Finding the biaxial strain in the (100) plane that gives AlCuPt2 (P4/mmm) the wanted density

Question: which biaxial strain in the (100) plane brings the density of AlCuPt2 (P4/mmm) to 14.178 g/cm³, within 0.010 g/cm³? We use PBE calculations in CP2K to find out. You can run the calculation at -1, -0.5, 0, +0.5 and +1 %, but at no other setting.

At +0.5 %, the first run gives 14.042 g/cm³. The value so far is too low. Since stretching a crystal usually lowers its density, we move to -0.5 %. It gives 14.181 g/cm³. The result is within the tolerance. The search is done.